The effective electron mass of 8 crystals that contain oxygen is computed candidate by candidate at the PBEsol level in CP2K 2026.2 until a value of 0.60 mₑ within 0.02 mₑ is obtained. The crystal structures were not relaxed in these calculations but taken from a prior relaxation with PBE. The band gap of each candidate, as known from earlier calculations, is listed in the following table.

```
candidate            structure  band gap (eV)
AlGa5In2O12                 P1           1.64
SrCaLi8B4O12              P2/m           4.46
SrCaZr2O6               P4/mmm           3.27
CaHfO3        cubic perovskite           3.64
HfCd4SnO8                 P2/m           0.72
CdSnO3                    C2/m           0.58
AlNO4                   P3_121           5.11
Sr2ZrHfO6               P4/mbm           3.75
```

Candidates are selected on the basis that, for crystals that contain oxygen, earlier results mostly link a larger band gap with a larger effective electron mass.

For CaHfO3, chosen as the starting candidate, the effective electron mass is found to be 0.46 mₑ. The result lies below the target, and the next candidate is therefore SrCaLi8B4O12, whose band gap is larger at 4.46 eV. A value of 0.60 mₑ is obtained. This result is within the tolerance, so this crystal was identified as the one sought.